This search seeks the strain along [0001] under uniaxial stress at which the density of In2Pt3 (P6_3/mmc) equals 14.695 g/cm³ within 0.010 g/cm³, computed with PET-OMAD-S in UPET. Calculations are available only at -2.25, -1.5, -0.75 and 0 %.

The first run, at 0 %, gives 14.625 g/cm³. With the value too low, the next step follows from physics: stretching a crystal usually lowers its density. Hence −0.75 %, giving 14.691 g/cm³. With this result within tolerance, the search for 14.695 g/cm³ ends.